# A search over the biaxial strain in the (11-20) plane for a chosen density of TaNbCN (P-6)

We determine, through calculations with MACE-MPA-0 in MACE 0.3.16, the biaxial strain in the (11-20) plane at which the density of TaNbCN (P-6) equals 10.42 g/cm³ within 0.01 g/cm³. Runs were possible at -0.75, 0, +0.75 and +1.5 % and at no other settings, which limits the question to these points.

The first run, at 0 %, gives 10.53 g/cm³. The value so far was too high. Because stretching a crystal usually lowers its density, the next run used +0.75 %, which gave 10.47 g/cm³. A straight line through the last two runs reaches the target at about +1.38 %. The nearest available setting is +1.5 %, which gives 10.42 g/cm³. The value is therefore acceptable, and the search concludes after three runs in total.